Protocol: finding a chosen minimum direct gap within a set of crystals that contain silicon

This experiment searches 8 crystals that contain silicon for a minimum direct gap of 3.6 eV, allowing 0.2 eV either way. Each candidate is calculated separately with HSE06@PBE, using GPAW. The structures used here had been relaxed beforehand with a different method, r2SCAN.

For every candidate, the mean atomic mass is known in advance:

```
candidate         mean atomic mass (u)
HfSi3O8 (C2/m)                    32.6
HfSiSn2O8 (Pmmm)                  47.7
SiGe (C2/c)                       50.4
Si2GePbO8 (P3m1)                  38.7
SnSiO4 (P321)                     35.1
HfSi2GeO8 (C2)                    36.3
Rb2PtSi2 (P-3m1)                  84.4
SiGeO4 (P2/c)                     27.5
```

A guide for the search comes from earlier results for crystals that contain silicon. Within this group, a higher mean atomic mass mostly goes with a smaller minimum direct gap.

We start with SiGeO4. Its minimum direct gap comes out as 5.3 eV. The value is too high, so the search turns to a higher mean atomic mass: HfSiSn2O8, at 47.7 u, gives 3.5 eV. The result matches the target of 3.6 eV within the tolerance, and this crystal is the one sought. The search ends after two runs.